### Finding the biaxial strain in the (0001) plane that gives Zn2CdHgSe4 (P3m1) a chosen volume per atom

Using PBEsol in Quantum ESPRESSO, we vary the biaxial strain in the (0001) plane for Zn2CdHgSe4 (P3m1) until its volume per atom comes to 26.258 Å³, within 0.050 Å³. Runs are possible only at the following settings: 0, +1, +2 and +3 %.

At 0 %, the first result is 25.332 Å³.

Because stretching a crystal usually gives it more volume, a value that is too low calls for +2 % next. This run gives 25.977 Å³.

A linear estimate from the last two runs puts the target near +2.9 %. We run at +3 %, the closest setting available, and get 26.288 Å³.

That is close enough to the target of 26.258 Å³, and the search stops.